Question: which of 10 crystals of space group P-3m1 has a transverse speed of sound of 3.734 km/s, within 0.090 km/s? Transverse speed of sound was calculated one candidate at a time with PET-MAD-S 1.6 in UPET. The table lists the candidates and their mean atomic mass, which is known in advance.

```
candidate  mean atomic mass (u)
NbMoN2                    54.22
Nb4Al2CN                  56.45
AlCu2Ag                   65.49
TiAlWC                    67.67
HfTiN2                    63.59
Ti4AlInN2                 45.16
Sr3SeS2                   67.66
YAl2N3                    30.82
NbMo3N4                   54.60
SiSn                      73.40
```

In crystals of space group P-3m1, the mean atomic mass and transverse speed of sound have mostly moved in opposite directions in earlier results: a higher mean atomic mass, a lower transverse speed of sound. That is used to pick the next candidate. Starting with Nb4Al2CN, the transverse speed of sound comes out as 4.152 km/s. Too high, so next a crystal with a higher mean atomic mass: HfTiN2 (63.59 u), which gives 3.778 km/s. This crystal meets the target within the tolerance. Total: two runs.